Sought is the biaxial strain in the (11-20) plane at which GeSn (wurtzite) has a density of 5.426 g/cm³ (within 0.010 g/cm³). Calculations with PBE in GPAW 26.7.0 are used for this. Runs may be carried out at -1.2, 0, +1.2 and +2.4 %, and at no other settings.

First, 0 % is tried. This gives 5.327 g/cm³.

Because stretching a crystal usually lowers its density, a value that is too low indicates on which side the next setting should lie. The setting -1.2 % was taken and yielded 5.419 g/cm³. 5.419 g/cm³ at -1.2 % is within the tolerance, so the target is met.